Among 12 crystals of three elements, one was sought whose band gap came to 4.744 eV, to within 0.200 eV. The candidates were calculated one by one with M06-SX, using VASP 6.6.1. The atomic positions and cells had been relaxed with HSE06 before the present calculations were made.

For every candidate, the mean atomic mass had been known beforehand. The values are given below.

```
candidate  structure  mean atomic mass (u)
CsPbI3          Pnma                 144.2
Ca3SnO         Pm-3m                  51.0
ScVO4       I4_1/amd                  26.6
Na2CO3      P6_3/mmc                  17.7
VTlF8           Amm2                  40.7
ZnSnP2         I-42d                  61.5
ZnSiP2         I-42d                  38.9
Ca3SiO          Imma                  32.9
NaNbO3          P4mm                  32.8
MgCN2           R-3m                  16.1
CdGeP2         I-42d                  61.7
AgNbO3          P4mm                  49.8
```

Previous results had indicated that, among crystals of three elements, a higher mean atomic mass usually meant a smaller band gap, and candidates were chosen with this in view.

A first calculation, for ZnSiP2, gave a band gap of 2.022 eV. As the value was below the target, Na2CO3 was calculated next, having a lower mean atomic mass, 17.7 u. It gave 5.312 eV. A straight line through the two most recent results met the target at a mean atomic mass of about 21.4 u. Since ScVO4 came nearest with 26.6 u, it was taken next and gave 4.877 eV. The crystal examined last was accordingly the one being looked for.